Matching the Fermi velocity of NiB (Cmcm) to a target value through the pressure

The pressure at which the Fermi velocity of NiB (Cmcm) reaches 4.80 ×10⁵ m/s, within 0.01 ×10⁵ m/s, is sought by calculations with PBEsol in VASP 6.6.1. No settings other than 0, 3, 6, 9 and 12 GPa were considered in the runs.

At 6 GPa, the first run yields 4.91 ×10⁵ m/s. The value is too high. Since one run does not show which way to go, a second run is made at 3 GPa, giving 4.85 ×10⁵ m/s. Linear estimation from the last two results gives about 0.5 GPa. At 0 GPa, the nearest setting available, 4.80 ×10⁵ m/s is obtained. The target of 4.80 ×10⁵ m/s is met within the tolerance, and the search is stopped.

For reference, the runs are collected below in chronological order.

| pressure (GPa) | mean Fermi velocity (×10⁵ m/s) |
|---|---|
| 6 | 4.91 |
| 3 | 4.85 |
| 0 | 4.80 |